Among 12 crystals of space group Pmc2_1, one is sought with a transverse speed of sound of 2.4 km/s, within 0.1 km/s. Since each transverse speed of sound must be calculated with PET-OMat-S in UPET, the candidates are taken one by one. The table below lists the volume per atom of every candidate, taken from earlier calculations.

| candidate | volume per atom (Å³) |
|---|---|
| TiAl2Ni | 14.4 |
| TiWO5 | 16.8 |
| ZrCoGe2 | 16.5 |
| PdIrSi2 | 14.8 |
| NiPdPtSi | 14.0 |
| PtIrSi2 | 14.9 |
| TiVO4 | 16.8 |
| ZrHfNb2N4 | 11.4 |
| B2PN | 8.7 |
| TiCo2MoSi2 | 12.8 |
| NbPt2Si3 | 15.6 |
| NiIrSi2 | 13.3 |

Among crystals of space group Pmc2_1, a larger volume per atom has mostly been found together with a lower transverse speed of sound in earlier results. The search makes use of this.

The first candidate is PtIrSi2, and its transverse speed of sound comes out as 2.6 km/s. The result exceeds the target. The next candidate therefore has a larger volume per atom: ZrCoGe2 (16.5 Å³), which gives 2.4 km/s. With this value the target of 2.4 km/s is met within the tolerance, and this crystal is taken as the one sought.